The problem is to find the thickness of a film with (11-20) faces at which the mean nearest-neighbour distance of HfTi2 (P-6m2) reaches 2.7264 Å, within 0.0009 Å. Calculations with PET-OMAD-S in UPET 0.3.1 are used to answer it. The admissible settings for a run are 4.7, 7, 9.3 and 11.6 Å. No other values can be treated.

A first calculation at 11.6 Å gives a value of 2.7327 Å. The first run was made at the extreme setting, and the value obtained is too high. Only settings on one side remain, so 9.3 Å is taken next. It gives 2.7264 Å. This agrees with the target within the tolerance, and the search concludes.